# Finding a crystal with a given Debye temperature among crystals that contain silicon

Among 11 crystals that contain silicon, the one with a Debye temperature of 297.1 K is to be found, to within 10.0 K. The candidates are calculated one at a time in MACE 0.3.16 with MACE-MPA-0.

Before the search is started, the mean atomic mass is known for every candidate, as shown below.

| candidate | mean atomic mass (u) |
|---|---|
| AlCo4SiO8 (F-43m) | 29.91 |
| VW3Si8 (Cmmm) | 68.93 |
| Nb2MoSi6 (C222) | 50.03 |
| Si5PbN8 (Pm) | 32.83 |
| Si9Sn5 (R3m) | 60.45 |
| Ni6PdIrSi8 (Pm) | 54.72 |
| ZrHfCo4Si4 (C2/m) | 61.78 |
| Si4SnC5 (Imm2) | 29.11 |
| Al4CoNi3Si4 (P2_1/m) | 37.94 |
| NbSi4C5 (R3m) | 26.53 |
| Ti2Ni2SiGe (P2_1/m) | 52.31 |

Among crystals that contain silicon, a higher mean atomic mass has mostly been found together with a lower Debye temperature in earlier results. The search is guided by this rule.

To begin with, the Debye temperature of Si5PbN8 is calculated. It is 569.8 K. The value is too high. The next candidate is therefore Si9Sn5, whose mean atomic mass of 60.45 u is higher, and 300.7 K is found for it. With this crystal the target is reached, so no further candidates need to be calculated.